## Share of P replaced by As as a control on the lattice parameter a of Al2GaP3 (Imm2)

We ask at which share of P replaced by As the lattice parameter a of Al2GaP3 (Imm2) reaches 4.019 Å, within 0.008 Å, and answer with MACE-MPA-0+D3(BJ) calculations in MACE. Runs are available at 0, 33.3, 66.7 and 100 % and at no other setting.

At 0 %, the first calculation yields 3.859 Å.

The opening run at the edge of the range returns a value below the target. That leaves settings on one side only, and 33.3 % comes next, with a result of 3.907 Å.

The value moves toward the target without reaching it, so the next run goes further, to 66.7 %, and yields 3.955 Å.

Since the last step goes the right way but stops short, we move on to 100 % and get 4.017 Å.

This falls inside the tolerance, and no further run is needed.

The table that follows summarizes the runs above, ordered as we make them.

| share replaced (%) | a (Å) |
|---|---|
| 0 | 3.859 |
| 33.3 | 3.907 |
| 66.7 | 3.955 |
| 100 | 4.017 |